# Share of W replaced by Mo as a control parameter for the volume per atom of YTaW4 (F-43m)

For YTaW4 (F-43m), the share of W replaced by Mo required to bring the volume per atom to 18.679 Å³, within 0.020 Å³, was established by a series of MACE-MPA-0 calculations with MACE 0.3.16. Only the settings 0, 25, 50, 75 and 100 % could be sampled in the calculations.

A first run at 50 % gave 18.468 Å³. A second run at 25 % was made to determine the direction, since the first value was too low. It yielded 18.577 Å³.

A linear estimate from the previous two runs suggests 2 %. Accordingly, 0 % was chosen as the nearest available setting, yielding 18.692 Å³. With this value, the target is reproduced within the tolerance, and the search was terminated.

The runs described above are summarized below in chronological order.

| share replaced (%) | volume per atom (Å³) |
|---|---|
| 50 | 18.468 |
| 25 | 18.577 |
| 0 | 18.692 |